### Finding a crystal with the right change in volume per atom among point defects in crystals that contain sulfur

Let's find a crystal among 12 point defects in crystals that contain sulfur whose change in volume per atom is -2.7 %, within 0.2 %. We run VASP 6.6.1 with PBEsol on one candidate at a time. Each candidate's distance to the site's neighbours is already known from earlier calculations, and the table collects them:

```
candidate    crystal structure                      defect  mean distance to neighbours (Å)
BeCd3SeS3                  R3m  Cl-doped, cell of 32 atoms                             2.20
Lu2MgS4                 spinel  Ga-doped, cell of 28 atoms                             2.41
ZnCd2SeS2                 Imm2   P-doped, cell of 30 atoms                             2.40
ReMoTe2S2                 Imm2                    12.5% Bi                             2.95
Y4As2S3                  P-6m2  Sr-doped, cell of 27 atoms                             2.80
Cu3SbS4                  I-42m  Si-doped, cell of 32 atoms                             2.18
NbCu3S4                  P-43m  Pb-doped, cell of 32 atoms                             2.93
Zn4SeS3                   Pmm2  Bi-doped, cell of 32 atoms                             2.61
Zn3Hg3SeS5                P3m1  Ga-doped, cell of 36 atoms                             2.42
Ag3SBr                      R3  Te-doped, cell of 35 atoms                             2.74
Cd3Hg3Se4S2               P3m1                      25% Sb                             2.81
Zn2Cd5Se6S                 R3m                      20% Li                             2.57
```

For point defects in crystals that contain sulfur, earlier results suggest that a larger distance to the site's neighbours mostly goes with a larger change in volume per atom. That tells us which candidate to try.

1. First up is Cd3Hg3Se4S2 with 25% Sb, with a change in volume per atom of 2.1 %.
2. Too high. Si-doped Cu3SbS4, whose distance to the site's neighbours is 2.18 Å, is smaller in distance to the site's neighbours and gives -2.8 %.

This is the crystal we were looking for, so the search ends here.